Which of 11 films with (11-20) faces that contain tellurium has an electron affinity of 3.985 eV, within 0.040 eV? The electron affinity is calculated with r2SCAN+rVV10 in the unnamed plane-wave code, one candidate at a time. Earlier calculations give the following mean nearest-neighbour distances for the candidates.

| candidate | crystal structure | film | mean nearest-neighbour distance (Å) |
|---|---|---|---|
| BeCdTeSe(11-20) | P3m1 | 12.5 Å | 2.36 |
| TlBiTe2(11-20) | – | 11 Å, Bi at the surface | 3.11 |
| HgZnTe2(11-20) | R3m | 9.0 Å | 2.65 |
| CdPbTe2(11-20) | R-3m | 11.2 Å | 2.95 |
| ZnInAsTe(11-20) | R3m | 4.3 Å | 2.49 |
| Sc2Tl5Bi3Te10(11-20) | – | 11 Å, Sc at the surface | 3.02 |
| Pb5Te3Se2(11-20) | R-3m | 8.9 Å | 2.96 |
| MgZn2Te3(11-20) | P3m1 | 8.9 Å | 2.62 |
| ZnTe(11-20) | P6_422 | 11.4 Å | 2.61 |
| Tl5Bi3Sb2Te10(11-20) | – | 11 Å, Sb at the surface | 3.08 |
| Zn4TeSe2S(11-20) | P3m1 | 10.0 Å | 2.38 |

Earlier results for films with (11-20) faces that contain tellurium show that those with a larger mean nearest-neighbour distance mostly have a larger electron affinity. This guides the choice of candidates. The calculation for MgZn2Te3(11-20), the first candidate, yields 3.130 eV. The value falls short of the target, so the next candidate has a larger mean nearest-neighbour distance. TlBiTe2(11-20), at 3.11 Å, gives 4.258 eV. A straight line through the last two results puts the target at a mean nearest-neighbour distance of about 2.99 Å. Nearest among the rest is Sc2Tl5Bi3Te10(11-20) (3.02 Å), which gives 4.069 eV. Linear estimate: mean nearest-neighbour distance ≈ 2.98 Å. Closest remaining candidate: Pb5Te3Se2(11-20), at 2.96 Å. Result: 3.707 eV. The search for the target of 3.985 eV ends without a result. Based on the results and the guiding rule, the mean nearest-neighbour distance should be between 2.96 Å and 3.02 Å. None of the untried candidates has a value there. The best result was 4.069 eV, for Sc2Tl5Bi3Te10(11-20).